### In-plane stress of Nb (bcc) as a function of biaxial strain in the (001) plane

Calculations with PBEsol in the unnamed plane-wave code were used to determine the biaxial strain in the (001) plane at which the in-plane stress of Nb (bcc) reaches -1.521 GPa, within 0.400 GPa. No settings other than -1.5, -0.75, +0.75 and +1.5 % were considered in the calculations.

The value obtained in the first run, at +1.5 %, is 3.526 GPa. The next run used +0.75 %, which gave 1.775 GPa. This setting was chosen on the side indicated by physics, since more stretching needs more tensile stress and the preceding value was too high. By a linear estimate from the last two runs, the target lies at about -0.66 %. The run is made at the nearest available setting, -0.75 %, and gives -1.756 GPa. The deviation from the target is within the tolerance. The search was therefore closed.